The task is to find, among 15 crystals that contain yttrium, one whose shear modulus is 143.8 GPa to within 5.0 GPa. Each candidate is calculated in turn with PBEsol in VASP.

From earlier calculations we already know the volume per atom of every candidate. These values are collected in the following table.

<table>
<tr><th>candidate</th><th>volume per atom (Å³)</th></tr>
<tr><td>Y2SeO2 (I4/mmm)</td><td>17.159</td></tr>
<tr><td>YGaN2 (P-4m2)</td><td>14.436</td></tr>
<tr><td>Na2LiY3S6 (C2/m)</td><td>21.333</td></tr>
<tr><td>YAl4N5 (I4/m)</td><td>9.722</td></tr>
<tr><td>Li4YTaO6 (C2)</td><td>10.130</td></tr>
<tr><td>Y2AlInN4 (P2/m)</td><td>12.386</td></tr>
<tr><td>YScGa2N4 (R-3m)</td><td>11.078</td></tr>
<tr><td>GdY2N3 (P-3m1)</td><td>14.515</td></tr>
<tr><td>YSc3Ni4Bi4 (P-43m)</td><td>20.127</td></tr>
<tr><td>CaY2Te3Se (Pm)</td><td>31.384</td></tr>
<tr><td>KYMgN2 (P-4m2)</td><td>21.236</td></tr>
<tr><td>LaYAl2O6 (Fm-3m)</td><td>10.349</td></tr>
<tr><td>YScGaN3 (P3m1)</td><td>11.600</td></tr>
<tr><td>YScAlInN4 (P2/m)</td><td>11.556</td></tr>
<tr><td>YTi3N4 (Pm-3m)</td><td>10.567</td></tr>
</table>

The search is guided by a trend seen in earlier results for crystals that contain yttrium, where a larger volume per atom mostly goes with a lower shear modulus.

For Na2LiY3S6, our first candidate, the calculation gives 31.8 GPa. We fell short, so next comes YAl4N5, whose volume per atom of 9.722 Å³ is smaller. Its result is 146.7 GPa. This crystal meets the target of 143.8 GPa within the tolerance, so it is the one we were looking for. The search took two runs.